Progress on finding the biaxial strain in the (001) plane that gives SrTiMnSe4 (Imma) the wanted volume per atom

At what biaxial strain in the (001) plane does the volume per atom of SrTiMnSe4 (Imma) come to 27.3 Å³, within 0.1 Å³? To answer this, we ran calculations with PET-OMat-S in UPET 0.3.1 at a sequence of settings. The calculations could only be carried out at -3, -1.5, 0, +1.5 and +3 %, so the answer has to be read from these settings.

The first run, at 0 %, gave 26.4 Å³. The value obtained so far was too low, and since stretching a crystal usually gives it more volume, the search moved to +1.5 %, which gave 26.8 Å³. The last two runs, joined by a straight line, point to about +3.4 %. At +3 %, the nearest setting we could use, the calculation gave 27.2 Å³. This lies within the tolerance, so the search ended here after three runs.